## Identifying a crystal with a prescribed mean nearest-neighbour distance among crystals that contain rubidium

The goal was to identify which of 15 crystals that contain rubidium has a mean nearest-neighbour distance of 3.1359 Å to within 0.0500 Å. For this purpose, the mean nearest-neighbour distance was calculated with MACE-MPA-0 in MACE, one candidate after another. Each candidate's mean atomic mass was known beforehand and is given in the table below.

```
candidate	mean atomic mass (u)
RbFeS2 (C2/c)	51.4
Rb2PtCl6 (Fm-3m)	64.3
RbCl (rock salt)	60.5
Rb5Br2Cl3 (Immm)	69.3
Rb3AuO (Pm-3m)	93.9
RbK2AuO (P4/mmm)	75.3
RbLiNb2O6 (R3)	37.4
RbAuSe (Cmcm)	120.5
RbLiBi2O6 (R3)	60.6
RbTaO3 (cubic perovskite)	62.9
RbGdSe2 (R-3m)	100.2
CsRbPb2Br6 (Pmn2_1)	111.2
RbClO3 (R3m)	33.8
RbYS2 (R-3m)	59.6
RbScCdN2 (P-4m2)	54.2
```

The choice of candidates was guided by earlier results for crystals that contain rubidium, in which a higher mean atomic mass mostly goes together with a larger mean nearest-neighbour distance.

For the first candidate, RbK2AuO, we obtain a mean nearest-neighbour distance of 2.8833 Å.

The value falls short of the target, and we therefore selected Rb3AuO, whose mean atomic mass of 93.9 u is higher. Its calculation gives 3.0015 Å.

A straight line through the last two results puts the target at a mean atomic mass of about 115.0 u. Of the candidates left, CsRbPb2Br6 comes nearest, with 111.2 u. It gives 3.1433 Å.

This candidate is accordingly the crystal in question, which brought the search to an end.